The task is to identify which of 13 elemental crystals has a density of states near the Fermi level within 0.010 states/eV per atom of 0.477 states/eV per atom, calculating the density of states near the Fermi level with PBE+D3(BJ) in VASP 6.6.1 for one candidate at a time.

The table below lists the volume per atom of every candidate, taken from earlier calculations.

| candidate | structure | volume per atom (Å³) |
|---|---|---|
| Te | C2/m | 31.4 |
| Se | Pm-3m | 21.8 |
| Ag | hcp | 16.9 |
| As | Cmce | 21.7 |
| Cd | hcp | 21.3 |
| Te | Pm-3m | 31.4 |
| Al | fcc | 15.8 |
| Cu | fcc | 11.4 |
| Bi | hcp | 30.2 |
| Li | hcp | 18.2 |
| S | Pm-3m | 16.5 |
| Sb | bcc | 25.8 |
| Al | P6_3/mmc | 15.8 |

Among elemental crystals, a larger volume per atom has mostly gone with a higher density of states near the Fermi level in earlier results, and the search uses this as a guide.

We start with Te (Pm-3m): 0.541 states/eV per atom. Since the value is above the target, the next candidate has a smaller volume per atom: Bi at 30.2 Å³, giving 0.616 states/eV per atom. Against expectation, Bi moves the result away from the target. The volume per atom is therefore not the only factor, and further candidates follow. Since the value is above the target, the next candidate has a smaller volume per atom: Sb at 25.8 Å³, giving 0.601 states/eV per atom. The result exceeds the target. Moving to a smaller volume per atom, we take Cd (21.3 Å³), which gives 0.302 states/eV per atom. Joining the last two results by a straight line gives a volume per atom of roughly 23.9 Å³. Among those left, Se is nearest at 21.8 Å³. It yields 0.479 states/eV per atom. This crystal fits the requirement within the tolerance, which completes the search after five runs.